We want to find the pressure at which FeAs2 (Pnnm) has a lattice parameter b of 5.810 Å, allowing 0.009 Å either way. Each run is a calculation with PET-OMAD-S in UPET 0.3.1. Runs are available at 0, 5, 10 and 20 GPa and at no other settings.

The first run, at 0 GPa, gives 5.918 Å. The result is too high, and pressure usually shortens the lattice parameters. Following that, we choose 10 GPa for the next run and obtain 5.815 Å. This is within the tolerance of the target, so the search ends here after two runs.